# Screening crystals that contain oxygen for a target minimum direct gap

We looked for a crystal with a minimum direct gap of 3.2 eV, give or take 0.1 eV, among 9 crystals that contain oxygen. Candidates were calculated one by one with r2SCANh in the unnamed plane-wave code. For the structures, we relied on a prior relaxation with rVV10.

Here is the mean atomic mass of every candidate, known beforehand:

```
candidate,mean atomic mass (u)
MoO3 (Pnma),35.99
Sr2TaBiO6 (Pmm2),66.12
MoO3 (P2_1/c),35.99
TaPb2BiO6 (Pmm2),90.03
Pb2SO (P-4m2),115.61
Pb2SeO (P-4m2),127.34
Ba2TaBiO6 (Pmm2),76.06
TaSn2BiO6 (Pmm2),72.33
MoO3 (P2_1/m),35.99
```

In earlier results for crystals that contain oxygen, the ones with a higher mean atomic mass have mostly had a smaller minimum direct gap. We use this to pick the next candidate.

Starting with TaSn2BiO6, we get 2.6 eV. That is too low, so next comes a crystal with a lower mean atomic mass: Sr2TaBiO6, at 66.12 u. It gives 3.2 eV. That fits, so the search stops with this crystal.